Among 12 crystals of three elements, we look for one with an effective electron mass of 0.299 mₑ, to within 0.060 mₑ. Each candidate is calculated in turn with LDA, using SIESTA 5.4.2. The geometry of each crystal comes from an earlier relaxation with r2SCAN.

For each candidate the minimum direct gap is known from earlier calculations, and the values are as follows.

| candidate | structure | minimum direct gap (eV) |
|---|---|---|
| Rb3LiO2 | Pn-3m | 1.0 |
| Si5SnC6 | R3 | 2.6 |
| Si3GeO8 | Pmmm | 3.8 |
| Zn2SeS | Cm | 1.7 |
| SnSiO4 | C222_1 | 2.9 |
| PbZrO3 | cubic perovskite | 2.3 |
| MgAl2O4 | spinel | 5.4 |
| SrZrO3 | cubic perovskite | 3.5 |
| MnCO3 | R-3c | 2.0 |
| Cd2SeS | Cm | 0.7 |
| CaHf2O5 | Cmcm | 4.7 |
| Hf3Ge3N8 | P-6 | 1.5 |

Earlier results for crystals of three elements show that those with a larger minimum direct gap mostly have a larger effective electron mass, and this guides the choice.

First we calculate Si5SnC6 and obtain 0.379 mₑ. Too high. The next candidate, PbZrO3, has a smaller minimum direct gap of 2.3 eV and gives 0.268 mₑ. So this is the crystal in question, and no further candidates need to be checked.